**Tuning the minimum direct gap of InTeI (single layer) by strain along a shortest lattice vector under uniaxial stress**

It is to be determined at which strain along a shortest lattice vector under uniaxial stress the minimum direct gap of InTeI (single layer) reaches 1.87 eV, within 0.01 eV. This is answered by calculations with RPBE in SIESTA. Calculations can be performed only at 0, +0.75, +1.5 and +3 %.

A first calculation at +0.75 % yields 1.92 eV. The value obtained so far lies above the target. To determine the direction in which to proceed, a run at 0 % is added, and 1.95 eV is obtained. From a linear estimate based on the last two results, the target is expected near +2.00 %. The closest setting that can be used is +1.5 %, where 1.89 eV is obtained. The value moved toward the target without reaching it. The setting is therefore advanced further, to +3 %, where 1.84 eV is obtained. No setting meets the tolerance. The target of 1.87 eV lies between the results for the neighbouring settings +1.5 % and +3 %, but neither result is close enough. The closest is +1.5 %, with 1.89 eV. A straight line between the two results reaches the target at about +2.10 %.